The question is which of 11 crystals of space group P-4m2 has a density of states near the Fermi level of 0.30 states/eV per atom, within 0.03 states/eV per atom. The density of states near the Fermi level is calculated for one candidate at a time with PBEsol in GPAW 26.7.0. The volume per atom of each candidate is known from earlier calculations and is listed in the following table.

\begin{tabular}{lr}
\hline
candidate & volume per atom (Å³) \\
\hline
Mg2Co3Pt3C2 & 12.5 \\
NbCo3Cu3Ru & 12.0 \\
SiPb3 & 34.9 \\
Ti2HF & 11.0 \\
SiGe2Pb & 25.9 \\
B2SbN & 11.7 \\
MnCoPd3Pt3 & 14.2 \\
La2AgAuSb4 & 25.3 \\
AlGaBi2 & 31.8 \\
ZrSiGe2 & 24.5 \\
FeCo3Ni3Pt & 11.2 \\
\hline
\end{tabular}

Earlier results for crystals of space group P-4m2 show that those with a larger volume per atom mostly have a lower density of states near the Fermi level. This guides the choice of the next candidate.

Starting with B2SbN, one obtains 0.35 states/eV per atom. The value lies above the target. Choosing a larger volume per atom, the next candidate is Mg2Co3Pt3C2 at 12.5 Å³, giving 0.76 states/eV per atom. Contrary to expectation, the calculation for Mg2Co3Pt3C2 moves the result away from the target. The volume per atom is therefore not decisive by itself. The search is continued. Being above the target, the result points to a crystal with a larger volume per atom. For ZrSiGe2, with 24.5 Å³, the calculation gives 0.62 states/eV per atom. Too high a result calls for a larger volume per atom. The candidate SiPb3, at 34.9 Å³, gives 0.25 states/eV per atom. A straight line through the two latest results reaches the target at a volume per atom near 33.5 Å³. With 31.8 Å³, AlGaBi2 is the nearest remaining candidate and gives 0.30 states/eV per atom. The crystal sought has thereby been found, after five runs in total.